This search looks for the biaxial strain in the (0001) plane at which the minimum direct gap of Na2TaNbO6 (R3) comes to 4.35 eV, within 0.01 eV, using HSE06@PBE in GPAW. A relaxation with PBEsol precedes these calculations and supplies the crystal structures. The available runs cover -1, 0, +1 and +2 % and no other settings.

The first run, at 0 %, gives 4.51 eV. The value lies above the target. A single run gives no direction, so we try +1 % next and obtain 4.43 eV. A straight line through the last two runs reaches the target at about +2.0 %. The nearest available setting is +2 %, which gives 4.35 eV. With the result inside the tolerance around the target of 4.35 eV, the search finishes after three runs.